Finding the biaxial strain in its plane that gives GeSe (single layer) a chosen mean nearest-neighbour distance

What biaxial strain in its plane brings the mean nearest-neighbour distance of GeSe (single layer) to 2.505 Å? We accept anything within 0.001 Å and find it with PET-OMAD-S calculations in UPET. The list of possible settings is short: -1.5, 0, +1.5 and +3 %. Nothing outside that list can be run.

A first run at 0 % gives 2.509 Å. The value is above the target, and one point doesn't show us the direction. A second run at −1.5 % gives 2.514 Å. Putting a straight line through the last two results puts the target at roughly +1.2 %. The closest setting is +1.5 %, and there we get 2.505 Å. This is close enough to 2.505 Å, and we can stop after three runs.

Laid out in order, the runs look like this.

<table>
<tr><th>strain (%)</th><th>mean nearest-neighbour distance (Å)</th></tr>
<tr><td>0</td><td>2.509</td></tr>
<tr><td>−1.5</td><td>2.514</td></tr>
<tr><td>1.5</td><td>2.505</td></tr>
</table>